# Screening films with (110) faces to match a target maximum atomic spin moment

Which of 13 films with (110) faces had a maximum atomic spin moment of 4.0 μB, within 0.1 μB? To find out, we calculated the maximum atomic spin moment of one candidate at a time, using PBE in FLEUR. Earlier calculations had given us the density of states near the Fermi level for each candidate. The table below lists them.

```json
[
  {"candidate": "Li3Mn2Ag5(110)", "crystal structure": "–", "film": "11 Å, Mn at the surface", "DOS within 0.2 eV of the Fermi level (states/eV per atom)": 0.50},
  {"candidate": "Fe2NiCu(110)", "crystal structure": "P4/mmm", "film": "7.1 Å", "DOS within 0.2 eV of the Fermi level (states/eV per atom)": 0.82},
  {"candidate": "Hf2Fe3Co5(110)", "crystal structure": "–", "film": "10 Å, Hf at the surface", "DOS within 0.2 eV of the Fermi level (states/eV per atom)": 0.64},
  {"candidate": "Mn2Fe3Ni5(110)", "crystal structure": "–", "film": "9 Å, Mn at the surface", "DOS within 0.2 eV of the Fermi level (states/eV per atom)": 0.88},
  {"candidate": "AlFe3(110)", "crystal structure": "Fm-3m", "film": "8.1 Å", "DOS within 0.2 eV of the Fermi level (states/eV per atom)": 1.00},
  {"candidate": "FeRu(110)", "crystal structure": "–", "film": "8 Å, Ru at the surface", "DOS within 0.2 eV of the Fermi level (states/eV per atom)": 1.50},
  {"candidate": "MnO(110)", "crystal structure": "rock salt", "film": "9.4 Å", "DOS within 0.2 eV of the Fermi level (states/eV per atom)": 0.58},
  {"candidate": "MnGa(110)", "crystal structure": "P4/mmm", "film": "9.6 Å", "DOS within 0.2 eV of the Fermi level (states/eV per atom)": 0.68},
  {"candidate": "FeCo3(110)", "crystal structure": "P4/mmm", "film": "7.1 Å", "DOS within 0.2 eV of the Fermi level (states/eV per atom)": 1.24},
  {"candidate": "MnCoPd2(110)", "crystal structure": "Pmmm", "film": "8.9 Å", "DOS within 0.2 eV of the Fermi level (states/eV per atom)": 0.99},
  {"candidate": "Ni(110)", "crystal structure": "fcc", "film": "11.2 Å", "DOS within 0.2 eV of the Fermi level (states/eV per atom)": 1.81},
  {"candidate": "FeRh(110)", "crystal structure": "CsCl type", "film": "12.8 Å", "DOS within 0.2 eV of the Fermi level (states/eV per atom)": 0.87},
  {"candidate": "Fe3Ni5Ru2(110)", "crystal structure": "–", "film": "9 Å, Ru at the surface", "DOS within 0.2 eV of the Fermi level (states/eV per atom)": 1.07}
]
```

Among films with (110) faces, a higher density of states near the Fermi level had mostly gone together with a smaller maximum atomic spin moment in earlier results. This pattern helped us decide which candidate to try.

The first candidate was Mn2Fe3Ni5(110), and its maximum atomic spin moment came out as 3.8 μB. This was too low, so next we chose a crystal with a lower density of states near the Fermi level: Fe2NiCu(110), whose density of states near the Fermi level is 0.82 states/eV per atom. It gave 2.9 μB. The result for Fe2NiCu(110) moved away from the target, against the rule of thumb. So the density of states near the Fermi level was not all that mattered. We continued the search. Since the value was too low, the next candidate needed a lower density of states near the Fermi level. We took Li3Mn2Ag5(110) (0.50 states/eV per atom), which gave 4.1 μB. The value lay within the tolerance, so this crystal was the one, and the search was complete after three runs.